Which of these 12 crystals that contain rhodium has a mean nearest-neighbour distance of 2.2052 Å, within 0.0200 Å? We calculate the mean nearest-neighbour distance one candidate at a time with PET-MAD-S 1.6 in UPET.

We already have the mean atomic mass of each candidate, shown below.

| candidate | structure | mean atomic mass (u) |
|---|---|---|
| RhW | P4/mmm | 143 |
| BaRh2Ge2 | I4/mmm | 98 |
| Cs4CuRhC4 | P-3m1 | 75 |
| Cu2Rh | CdI2 type | 77 |
| NaRhO2 | R-3m | 39 |
| Pt2Rh | I4/mmm | 164 |
| Al2RhRu | Heusler | 64 |
| RhIrO4 | Cmmm | 60 |
| RhTe | NiAs type | 115 |
| Rb2LiRhBr6 | P-3m1 | 76 |
| Hf3Rh3SiGe2 | P-6 | 113 |
| TaRh3 | Cu3Au type | 122 |

In earlier results for crystals that contain rhodium, the mean nearest-neighbour distance was mostly larger where the mean atomic mass was higher. This tells us which candidate to try next. The first calculation, for RhIrO4, gives a mean nearest-neighbour distance of 1.9468 Å. Since that is too low, we choose BaRh2Ge2, with a higher mean atomic mass of 98 u, and obtain 2.6394 Å. A linear estimate through the last two points suggests a mean atomic mass near 74 u. Cs4CuRhC4, with 75 u, is the nearest candidate left, and it gives 2.2171 Å. So this crystal is the one we were looking for.